The aim is to find the pressure at which InI (Cmcm) has a volume per atom of 31.419 Å³, to within 0.200 Å³. The runs use LDA in SIESTA. The settings available for the runs are 0, 1, 2, 3 and 4 GPa, and no others.

We start at 0 GPa and get 33.660 Å³. So far the result is too high. We know that pressure lowers the volume per atom, so the next run uses 1 GPa. It gives 32.440 Å³. A linear estimate based on the last two runs gives 1.8 GPa. Next is 2 GPa, the closest available setting, with a result of 31.456 Å³. The value lies within the tolerance of the target, so no further runs are needed.